The question here is at which strain along [100] under uniaxial stress the density of HfGeO4 (I4_1/a) reaches 8.44 g/cm³, within 0.01 g/cm³. I answered it with PBEsol calculations in the unnamed code. Keep in mind that we can run it at -1.2, 0, +1.2 and +2.4 %, and at no other setting.

The first setting tried was 0 %, and it gave 8.48 g/cm³. Up to now the value is too high. It is known that stretching a crystal usually lowers its density. Following that, the search moves on to +2.4 %, where the result is 8.40 g/cm³. A straight line through the last two runs reaches the target at about +1.2 %. The nearest setting available is +1.2 %, which gave 8.44 g/cm³. That meets the target within the tolerance, so there was no need to go further. In all, the search used three runs.